The aim was to find the biaxial strain in the (100) plane that brings the strain normal to the plane of Ba3Al2Si2 (Immm) to −0.82 %, within a tolerance of 0.10 %, on the basis of r2SCAN calculations carried out in VASP. Runs can be carried out only at -3, -1.5, +1.5 and +3 %, with no intermediate settings.

At −3 %, the initial run returns 1.15 %. It is known that a crystal that is stretched in a plane usually gets thinner across it. As the value reached so far is too high, the search moves to the side this points to, where +1.5 % gives −0.48 %. A straight line through the last two runs reaches the target at about +2.4 %. The nearest available setting is +3 %, which gives −0.88 %. Since this is within the tolerance, the search is complete after three runs.